At which pressure does NbMnP2 (P-3m1) have a lattice parameter c of 6.0642 Å? A deviation of up to 0.0009 Å is accepted. The search uses PBE calculations run in GPAW. The set of accessible settings is limited to 0, 1.5, 3 and 4.5 GPa.

The search starts at 0 GPa. The result is 6.0702 Å. The last result was too high. It follows from physics that pressure usually shortens the lattice parameters. The search accordingly proceeds to 1.5 GPa. The run gives 6.0647 Å. The tolerance is met. The search concludes with two runs in total.